The task is to find which of 9 crystals of space group Pm that contain tin has a mean nearest-neighbour distance of 2.58 Å, within 0.01 Å. The mean nearest-neighbour distance is calculated for one candidate at a time with vdW-DF-cx in SIESTA. The mean atomic mass of each candidate is already known and is listed below.

\begin{tabular}{lr}
\hline
candidate & mean atomic mass (u) \\
\hline
AgAuPdSn & 132.49 \\
PtSnSe3S & 97.13 \\
CuAgPdSn & 99.14 \\
CoAgPdSn & 97.98 \\
InAg9AuSn & 116.78 \\
Ge5Sn3 & 89.91 \\
Sn4Te5S3 & 100.75 \\
GeSn & 95.67 \\
Sn4Se3S & 92.98 \\
\hline
\end{tabular}

Earlier results show that for crystals of space group Pm that contain tin the mean nearest-neighbour distance is mostly larger when the mean atomic mass is higher. The choice of candidates follows this trend.

GeSn is calculated first. Its mean nearest-neighbour distance is 2.64 Å.

The result is too high. The next candidate therefore has a lower mean atomic mass: Ge5Sn3, at 89.91 u, which gives 2.58 Å.

The value is within the tolerance of the target, so this is the crystal that was looked for, and two runs were needed.